Which of 13 crystals of three elements has an effective hole mass of 1.173 mₑ, within 0.040 mₑ, was determined by calculating the effective hole mass of the candidates one by one with r2SCAN in VASP. Below, the band gap known from earlier calculations is tabulated for each of the candidates.

```
candidate  structure  band gap (eV)
AlGaS3           R3c          2.061
Al2SbAs       Pmn2_1          1.134
AlIn4Sb5         R3m          0.315
HfSi2C3       P6_3mc          1.265
Si4SnC5         Imm2          1.216
KNaBr2         P-3m1          4.897
BaBrF         P4/nmm          5.407
Ta3NbN4           C2          0.650
MgCdO2        P4/nmm          1.288
Rb2Pt3S4        Fmmm          1.607
Al2SeS2         Imm2          1.647
YAl4N5          I4/m          2.989
Li8Te3O        Pm-3m          1.959
```

Earlier results for crystals of three elements show that those with a larger band gap mostly have a larger effective hole mass. This trend was used to guide the choice of candidates. For BaBrF, the first candidate, the effective hole mass was calculated as 1.328 mₑ. The value being above the target, the next candidate was KNaBr2, which has a smaller band gap (4.897 eV). It gave 1.200 mₑ. Agreement within the tolerance was thereby obtained, and the search among the crystals was ended after two runs.